# Target shear modulus in crystals of space group Pm-3m

Goal: find one of 11 crystals of space group Pm-3m with a shear modulus of 37.30 GPa, within 2.00 GPa. Candidates are calculated one by one with PBE in Quantum ESPRESSO 7.5.

Earlier calculations give the mean nearest-neighbour distance of every candidate. The values are listed below.

| candidate | mean nearest-neighbour distance (Å) |
|---|---|
| Zr4CN3 | 2.31 |
| ZnNi3C | 2.04 |
| Li4BrCl3 | 2.63 |
| TiO | 2.04 |
| SnPb3Te4 | 3.26 |
| CdPb3F8 | 2.47 |
| Rb8Se3S | 3.45 |
| Pb4SeS3 | 3.03 |
| Sr3CdF8 | 2.46 |
| As | 2.73 |
| Pb4Se3S | 3.08 |

Among crystals of space group Pm-3m, a larger mean nearest-neighbour distance mostly goes with a lower shear modulus. Earlier results show this, and the search uses it.

The first candidate is Pb4SeS3. Its shear modulus comes out as 28.75 GPa. The result is below the target. Next is As, whose mean nearest-neighbour distance is smaller, at 2.73 Å. It gives 38.65 GPa. This is the one that was looked for. The search stops after two runs.